For InCuO2 (R-3m), which biaxial strain in the (10-10) plane gives a mean nearest-neighbour distance of 1.9488 Å? A result within 0.0020 Å counts. We find out with PBE in VASP 6.6.1. Pick from -1.6, -0.8, 0, +0.8 and +1.6 %. Those are the only settings we can run.

The first try is at 0 %, and it gives 1.9425 Å.

The last value was too low. Since stretching a crystal usually moves its atoms apart, the right move is toward +0.8 %. The result there is 1.9494 Å.

That falls within the tolerance. We are done after two runs.

To hit exactly 1.9488 Å, interpolation between the runs suggests about +0.730 %.